### Tuning the density of KInP2S7 (C2) by biaxial strain in the (010) plane

Runs with PBEsol in VASP are used to pin down the biaxial strain in the (010) plane at which the density of KInP2S7 (C2) equals 2.68 g/cm³, to within 0.01 g/cm³. Only -3, -1.5, 0, +1.5 and +3 % are on offer as run settings.

Starting at -1.5 %, the result is 2.74 g/cm³. 0 % was chosen next because stretching a crystal usually lowers its density and the last value was too high. It comes out at 2.69 g/cm³. Inside the tolerance, so no further runs are needed. Two runs in all.